Which of 12 crystals of space group P4/nmm reaches a maximum zone-centre phonon frequency without LO shift of 291.53 cm⁻¹, within 10.00 cm⁻¹? Candidates are calculated one after another with MACE-MPA-0 in MACE. Each candidate's mean atomic mass is known in advance:

```
candidate   mean atomic mass (u)
RbNaO                         41
Co2Ni                         59
SrClF                         47
TiVC                          37
HfGeN2                        70
AlAuSeO                       80
Pd2IrRuGe2                   109
NbSiAs                        65
La2SbTe3                     130
PbClF                         87
LiSnP                         52
CrMoN                         54
```

Earlier results for crystals of space group P4/nmm mostly pair a higher mean atomic mass with a lower maximum zone-centre phonon frequency without LO shift. The next candidate is chosen on that basis. First run: TiVC, giving 620.27 cm⁻¹. To bring the value down, Pd2IrRuGe2 (mean atomic mass 109 u, so higher) is tried: 244.62 cm⁻¹. To raise the value, PbClF (mean atomic mass 87 u, so lower) is tried: 286.10 cm⁻¹. With this result inside the tolerance, this crystal is the answer. The search ends.